Goal: find a crystal among 11 crystals that contain magnesium with a volume per atom of 22.02 Å³ ± 0.80 Å³. Each candidate gets its own PBE+D3(BJ) run in SIESTA 5.4.2.

The candidates, with their mean atomic mass, which is known already:

| candidate | structure | mean atomic mass (u) |
|---|---|---|
| Mg6SiGeSn | Imm2 | 40.58 |
| Mg3Ag2Se4 | P-43m | 67.17 |
| Mg3Ag2Te4 | P-43m | 88.78 |
| CaMg3H8 | Immm | 10.09 |
| MgZn7O8 | Cm | 38.12 |
| MgZnCd2Se4 | Pm | 78.80 |
| Mg2SeS | P3m1 | 39.91 |
| Mg3Ag2S4 | P-43m | 46.32 |
| MgZn2SnO4 | C2/m | 42.22 |
| MgZnCdHgTe4 | I-4 | 114.14 |
| MgZnO2 | P-4m2 | 30.42 |

Among crystals that contain magnesium, a higher mean atomic mass has mostly gone with a larger volume per atom in earlier results, so the search uses that as a guide.

Starting with MgZn2SnO4, the calculated volume per atom is 11.82 Å³. That's too low, so next is a crystal with a higher mean atomic mass: Mg3Ag2Te4, at 88.78 u. It gives 30.85 Å³. A straight line through the last two results puts the target at a mean atomic mass of about 67.18 u. Among the remaining candidates, Mg3Ag2Se4 comes nearest, at 67.17 u. It gives 25.59 Å³. The last two results, joined by a straight line, point to a mean atomic mass of about 52.50 u. Among the candidates left, Mg3Ag2S4 is nearest, with 46.32 u, and gives 22.34 Å³. This crystal fits the target of 22.02 Å³. The search ends here.